On the choice of biaxial strain in the (110) plane that gives MnFeNi9Pt (P4mm) a desired in-plane stress

We ask what biaxial strain in the (110) plane brings the in-plane stress of MnFeNi9Pt (P4mm) to 3.8 GPa, allowing a deviation of 0.8 GPa. The answer is sought through calculations with PBE in VASP. The calculations, however, can be carried out only at the settings -2, -1, +1 and +2 %, and the answer must therefore be sought among these values.

We begin at +2 %, where the calculation gives 7.1 GPa. It is known that more stretching needs more tensile stress. With the current value too high, this fixes the side on which the search must continue, and the run with -1 % returned -3.9 GPa.

The last two runs, joined by a straight line, suggest that the target is reached at about +1.1 %. We therefore take +1 %, the nearest setting, and obtain 3.7 GPa. With this value inside the tolerance, the search comes to an end.

All of these calculations are gathered in the table that follows, in the order in which they were performed.

| strain (%) | in-plane stress (GPa) |
|---|---|
| 2 | 7.1 |
| -1 | -3.9 |
| 1 | 3.7 |